Finding the pressure that gives GaCuO2 (Cmc2_1) a target lattice parameter a

The aim is to find the pressure that brings the lattice parameter a of GaCuO2 (Cmc2_1) to 3.1147 Å, with a tolerance of 0.0050 Å. Runs were done with LDA in SIESTA. Runs can only be performed at the following settings: 0, 2.5, 5, 7.5 and 10 GPa.

Starting at 0 GPa, the result is 3.1643 Å. The value so far is too high. Since pressure usually shortens the lattice parameters, the next run uses 5 GPa, which gives 3.1135 Å. The result is close enough to the target of 3.1147 Å, and two runs were needed in total. An interpolation between the calculated points places exactly 3.1147 Å at roughly 4.88 GPa.